Aim: a crystal among 10 crystals that contain aluminium with a maximum zone-centre phonon frequency without LO shift of 712.55 cm⁻¹, within 20.00 cm⁻¹. Method: MACE-MPA-0 in MACE 0.3.16, one candidate at a time. Earlier calculations give the following mean nearest-neighbour distance for the candidates.

```
candidate   structure  mean nearest-neighbour distance (Å)
Al8CuAg3         C222                                2.639
CaAl6           Pm-3m                                2.735
Al2CoCu          P4mm                                2.458
AlSbAsP            Cm                                2.483
Zn3Al2SnO8         Cm                                1.947
ScAlO3           P3m1                                1.893
NbAlN            P31m                                2.058
LaScAl2O6        Imm2                                1.977
Al8NiRhIr2       C222                                2.521
TiAlCuPt        F-43m                                2.664
```

For crystals that contain aluminium, earlier results show the mean nearest-neighbour distance and the maximum zone-centre phonon frequency without LO shift mostly moving in opposite directions: a larger mean nearest-neighbour distance, a lower maximum zone-centre phonon frequency without LO shift. I choose the candidates with this in mind.

For the first candidate, Al8NiRhIr2, the result is 357.91 cm⁻¹. With the result below the target, I go to a smaller mean nearest-neighbour distance and calculate ScAlO3 (1.893 Å). It gives 723.01 cm⁻¹. With this crystal the target is met, and I end the search after two runs.